Transverse strain of ZnPtF6 (R-3) as a function of strain along [11-20] under uniaxial stress

Target: a transverse strain of 0.23 % ± 0.03 % for ZnPtF6 (R-3), by adjusting the strain along [11-20] under uniaxial stress. Calculations: WC, SIESTA. The calculations can be run at -1, -0.5, +0.5 and +1 % and at no other settings.

The first run, at −0.5 %, gives 0.07 %.

A crystal that is stretched in one direction usually shrinks across it. With the value so far too low, the search continues at −1 %, which yields 0.22 %.

This meets the target of 0.23 % within tolerance, and the search ends after two runs in total.